Calculations with PBEsol in VASP are made one candidate at a time, to find which of 10 crystals that contain lutetium has a Grüneisen parameter of 1.95, within 0.05. As a starting point, here is the Debye temperature of each candidate from earlier calculations.

| candidate | structure | elastic Debye temperature (K) |
|---|---|---|
| LuBi2IO4 | P4/mmm | 276.4 |
| LuTl3 | Cu3Au type | 129.9 |
| LiLuO2 | I4_1/amd | 422.6 |
| KLuS2 | R-3m | 296.3 |
| LuTi3H8 | Pm-3m | 442.7 |
| LuPd2Sn | Heusler | 212.4 |
| LuIn3 | Cu3Au type | 203.9 |
| LuZnSn | half-Heusler | 206.2 |
| Lu3TiH8 | Pm-3m | 441.1 |
| LuTiH4 | P4/mmm | 461.4 |

A useful pattern holds for crystals that contain lutetium in earlier results: a higher Debye temperature mostly comes with a smaller Grüneisen parameter.

1. Starting with LuBi2IO4, the calculation gives 1.38.
2. Below the target, then. Next in line is LuIn3, chosen for its lower Debye temperature of 203.9 K, and it gives 1.96.

That matches the target of 1.95, so this crystal is the one sought.